The target is a mean nearest-neighbour distance of 2.487 Å for MoSe2 (P6_3/mmc), within 0.001 Å, and the setting to find is the biaxial strain in the (0001) plane. The runs used LDA in GPAW 26.7.0. The setup allows runs at -3, -2, -1 and 0 % and at no other settings.

Run one, at -2 %: 2.489 Å. The value so far is too high. Since stretching a crystal usually moves its atoms apart, the next run was -3 %, which gave 2.484 Å. There is no setting that meets 2.487 Å within the tolerance. The results for the neighbouring settings -3 % and -2 % lie on either side of it, and neither is close enough. -2 % is the closer one, at 2.489 Å. Joining the two results with a straight line gives about -2.4 % for the target.